# Search over biaxial strain in the plane normal to [001] for a prescribed shortest interatomic distance of AgI (wurtzite)

This search determines the biaxial strain in the plane normal to [001] that brings the shortest interatomic distance of AgI (wurtzite) to 2.777 Å, within 0.002 Å. Calculations use PBEsol and are performed in the unnamed plane-wave code. Runs are available only at the following settings: -3.74, -1.53, -0.27, 0 and +0.44 %.

The initial calculation at 0 % yields 2.792 Å. Because stretching a crystal usually moves its atoms apart, and the value obtained so far is too high, the search moves to -0.27 %. This run gives 2.791 Å. Assuming a linear dependence between the last two runs gives -4.05 %. The closest setting available, -3.74 %, yields 2.749 Å. From a linear estimate the target lies at about -1.43 %. At -1.53 %, the nearest available setting, the value is 2.776 Å. This is within the tolerance, and the search ends.